I wanted to find the thickness of a hydrogen-capped film with (10-10) faces at which SiC (wurtzite) has a minimum direct gap of 3.09 eV, give or take 0.03 eV, and used rev-vdW-DF2 in CP2K to get there. The structures were relaxed beforehand with PBEsol, not with the method used for these values. I can only run the calculations at 5.3, 8, 10.7 and 13.3 Å, so the answer has to come from one of those settings.

First I tried 10.7 Å. That gives 3.18 eV.
The value is above the target, and with a single point I can't tell the direction, so I tried 13.3 Å next, which gives 3.10 eV.
Since this is within the tolerance, I ended the search here.